Which of these 12 crystals that contain magnesium has an elastic constant C13 of 12.56 GPa, within 2.00 GPa? The elastic constant C13 is calculated with PET-OMat-S in UPET, one candidate at a time.

For each candidate, the mean nearest-neighbour distance is known from earlier calculations:

```
candidate,structure,mean nearest-neighbour distance (Å)
Mg2HgTe3,P3m1,2.83
Mg6AgAu,P4/mmm,3.01
Mg4ZnCdO6,P-3m1,2.16
KMg7,P-6m2,3.26
MgGa2Se4,I-42m,2.48
MgCu2SiSe4,I-42m,2.39
LuMgGa3In3,P-4m2,3.08
MgHf11Si8,P4/m,2.62
MgGeN2,P-6m2,2.05
MgCdHgS3,P3m1,2.52
Mg4PbBi2P2,P4/mmm,2.74
MgZn2SbP,P4mm,2.67
```

As a guide, earlier results show that crystals that contain magnesium with a larger mean nearest-neighbour distance mostly have a lower elastic constant C13.

A first calculation for MgCu2SiSe4 yields an elastic constant C13 of 49.21 GPa. To bring the value down, a crystal with a larger mean nearest-neighbour distance is needed. Mg2HgTe3, with a mean nearest-neighbour distance of 2.83 Å, gives 22.57 GPa. The last two results, joined by a straight line, suggest a mean nearest-neighbour distance of about 3.00 Å. Next is therefore Mg6AgAu, at 3.01 Å, the nearest remaining candidate, giving 43.83 GPa. Against the rule of thumb, Mg6AgAu ends up further from the target. Clearly the mean nearest-neighbour distance is not the only thing that matters here, so the search continues. Since the result is above the target, a crystal with a larger mean nearest-neighbour distance comes next. KMg7, at 3.26 Å, gives 13.69 GPa. The result falls within the tolerance, so this crystal is the answer and no more candidates need checking.